**Picking out one of the crystals that contain gallium with a given bulk modulus**

Here there are 12 crystals that contain gallium, and the goal is the one whose bulk modulus comes to 41.54 GPa, within 5.00 GPa. Each candidate is calculated separately with PET-OMAD-S, using UPET. Each candidate's volume per atom is already known from earlier calculations, and the table below lists them:

```
candidate             volume per atom (Å³)
ScAlGa2N4 (Pm)                      11.815
Al4GaInP6 (C222)                    21.140
Li3GaPbTe4 (P-43m)                  30.696
Ga3InP4 (I-42m)                     21.338
Ga4BAs5 (R3m)                       20.813
Al4GaAs2P3 (R3m)                    21.359
ScGaO3 (R3c)                        10.590
Al2Ga2P3N (Pm)                      17.773
LiGaC (half-Heusler)                10.037
GaCuSe2 (I-42d)                     21.484
Al2GaIn3Sb6 (P3m1)                  31.692
NbGaTe2 (P-3m1)                     24.229
```

What guides the choice is a trend in earlier results for crystals that contain gallium: where the volume per atom is larger, the bulk modulus is mostly lower.

We start with Li3GaPbTe4, and its bulk modulus comes out as 31.12 GPa.

The value is too low. The next choice is therefore NbGaTe2, which has a smaller volume per atom of 24.229 Å³, and its result is 42.01 GPa.

That matches the target of 41.54 GPa, so this is the crystal the search was after.